# A target density of states near the Fermi level among crystals of space group Immm that contain oxygen

Among 9 crystals of space group Immm that contain oxygen, the aim is one with a density of states near the Fermi level of 0.078 states/eV per atom, give or take 0.003 states/eV per atom. The density of states near the Fermi level is calculated with r2SCAN in VASP 6.6.1 for one candidate after another.

For every candidate, the volume per atom is known from previous calculations:

```
candidate	volume per atom (Å³)
Ba2CuO3	17.02
Sr2PbO3	17.54
Y2TaAs3O	21.27
Sr2CuO3	14.55
Y2TaP3O	19.81
PdPb2O3	15.65
Sr3Mn2O5	14.28
Sr3Cu2O5	14.02
TaAl2N3O	12.05
```

For crystals of space group Immm that contain oxygen, earlier calculations suggest that the density of states near the Fermi level is mostly lower when the volume per atom is larger. The choice of candidates follows that trend.

A calculation for TaAl2N3O opens the search and yields 0.186 states/eV per atom. Since the value is above the target, Y2TaP3O follows, its volume per atom of 19.81 Å³ being larger. It returns 0.079 states/eV per atom. That matches the target of 0.078 states/eV per atom, so this crystal is the one sought.